**Search over biaxial strain in the (110) plane for a chosen band gap in Na3BrCl2 (I4/mmm)**

Runs with HSE06@PBE in GPAW 26.7.0 are used to find the biaxial strain in the (110) plane at which Na3BrCl2 (I4/mmm) has a band gap of 5.824 eV, to within 0.010 eV. The geometries were taken from an earlier relaxation with PBEsol. Calculations are available only at the following settings: 0, +1, +2 and +3 %.

Starting at 0 %, the result is 5.891 eV.

The first run was made at a setting at one end of the range, and its value was too high, so only settings on one side remain. The next run therefore uses +1 %, which gives 5.821 eV.

This is within the tolerance, and the search ends after two runs.